## Picking out one of the crystals that contain yttrium by its formation energy

Here we have 12 crystals that contain yttrium, and we want the one whose formation energy is −0.62 eV/atom, within 0.10 eV/atom. We'll compute formation energy candidate by candidate with LDA in ABINIT 10.8.3. The table below collects the mean nearest-neighbour distance of the candidates, as found in earlier calculations.

| candidate | mean nearest-neighbour distance (Å) |
|---|---|
| YCu2Pb (Heusler) | 2.85 |
| Y3Zn2Tl (P-3m1) | 2.99 |
| YScGaN3 (P3m1) | 2.22 |
| Y3ZnTl2 (P-3m1) | 3.09 |
| YGa5N6 (P3m1) | 1.95 |
| YSc2N3 (P-3m1) | 2.27 |
| YScO3 (R3c) | 2.07 |
| YInCu2 (Heusler) | 2.80 |
| YScAlN3 (P3m1) | 2.19 |
| YScIn2N4 (R-3m) | 2.30 |
| YScInN3 (P3m1) | 2.28 |
| YSc2InO6 (R3) | 2.06 |

In crystals that contain yttrium, the trend from earlier results is that the formation energy is mostly higher where the mean nearest-neighbour distance is larger. We'll let that guide the choice.

We begin with YScInN3 and get a formation energy of −1.46 eV/atom. This is too low. A crystal with a larger mean nearest-neighbour distance is next. This is YInCu2, with a mean nearest-neighbour distance of 2.80 Å. It gives −0.36 eV/atom. Too high. Next is YScIn2N4, whose mean nearest-neighbour distance is smaller at 2.30 Å, and it gives −1.10 eV/atom. If you put the results so far next to the rule that guided the search, the window for mean nearest-neighbour distance is 2.30 Å to 2.80 Å. That's where the crystal we're after should be. The trouble is that none of the remaining candidates lands there. Our nearest result is for YInCu2: −0.36 eV/atom.